Screening crystals of two elements for a target Young's modulus

The question is which of 11 crystals of two elements has a Young's modulus of 87 GPa, within 9 GPa. I answer it by calculating the candidates one after another with PET-OMAD-S in UPET 0.3.1.

Before choosing, I collected the volume per atom of each candidate from earlier calculations, as shown in the following table.

| candidate | structure | volume per atom (Å³) |
|---|---|---|
| TaNi3 | I4/mmm | 11.90 |
| GaBi | zinc blende | 31.64 |
| Si5Sn3 | Pm | 24.89 |
| Al3Co | P4/mmm | 13.77 |
| Si7Ge5 | P3m1 | 21.03 |
| GeSn3 | P2/m | 31.66 |
| W2C | Pnnm | 12.30 |
| CaCl2 | Pbcn | 26.99 |
| Zr3Pd5 | P4/mmm | 17.12 |
| CuAu3 | Cu3Au type | 15.63 |
| BaSi2 | P4_132 | 24.78 |

Earlier results for crystals of two elements show that those with a larger volume per atom mostly have a lower Young's modulus, and I used this to guide my choice.

The first calculation, for Al3Co, gives 107 GPa. Above target, so the next candidate is CuAu3, with a larger volume per atom of 15.63 Å³. It gives 97 GPa. From a linear estimate over the last two runs, the volume per atom should be about 17.49 Å³. The closest remaining candidate is Zr3Pd5 at 17.12 Å³, which gives 111 GPa. For Zr3Pd5 the value moved the wrong way, contrary to what the rule of thumb suggests. So the volume per atom does not decide everything, and I carry on. Since the result is too high, I moved to Si7Ge5, whose volume per atom is larger at 21.03 Å³. The result is 115 GPa. The rule of thumb failed for Si7Ge5, whose result moved away from the target. The volume per atom alone does not settle it, so the search continues. Since the result is too high, I moved to BaSi2, whose volume per atom is larger at 24.78 Å³. The result is 82 GPa. I therefore ended the search here, since this is the crystal I set out to find.